Eu3GaO (Pm-3m): strain along [111] under uniaxial stress required for a given density

The strain along [111] under uniaxial stress is sought at which Eu3GaO (Pm-3m) has a density of 7.312 g/cm³ (tolerance 0.005 g/cm³). Runs are done with SevenNet-0 in SevenNet. Runs can only be made at the following settings: -1.5, 0, +1.5 and +3 %.

At 0 %, the first calculation yields 7.350 g/cm³. The result so far is too high, and stretching a crystal usually lowers its density. On that basis the search continues with +3 %, which returns 7.277 g/cm³. The last two runs, joined by a straight line, point to roughly +1.6 %. Run at +1.5 %: 7.314 g/cm³. That meets the target of 7.312 g/cm³ within the set tolerance, so no further runs are needed.